We determine the thickness of a hydrogen-capped film with (110) faces at which the minimum direct gap of SiGe (zinc blende) reaches 1.14 eV to within 0.05 eV, using PBE calculations performed with VASP 6.6.1. In the present work, only the settings 3.9, 5.9, 7.8 and 9.8 Å were accessible to calculation.

An initial calculation at 5.9 Å yields 1.54 eV.
This value is too high, and since a single run does not indicate the direction of change, a second run is made at 7.8 Å. It gives 1.27 eV.
The result approached the target without attaining it, and the next setting, 9.8 Å, lies further on. It returns 1.11 eV.
The result agrees with the target of 1.14 eV within the tolerance, which concludes the search.